## Adjusting biaxial strain in the (100) plane to reach a target density in Ba3ZrTi2O9 (P4/mmm)

For Ba3ZrTi2O9 (P4/mmm), the biaxial strain in the (100) plane is varied until the density comes to 5.97 g/cm³ within 0.02 g/cm³, with each run calculated by rigid-ion Morse in LAMMPS. At present, the calculations can be carried out at -3, -1.5, 0, +1.5 and +3 % only.

A first run at -3 % comes out at 6.30 g/cm³.

At present the value is too high. Physics tells us that stretching a crystal usually lowers its density, so -1.5 % comes next. Its result is 6.19 g/cm³.

Following a linear estimate from the last two results, the target lies near +1.5 %, so the next run is at +1.5 %. It gives 5.96 g/cm³.

This lies within the tolerance, so the search ends here.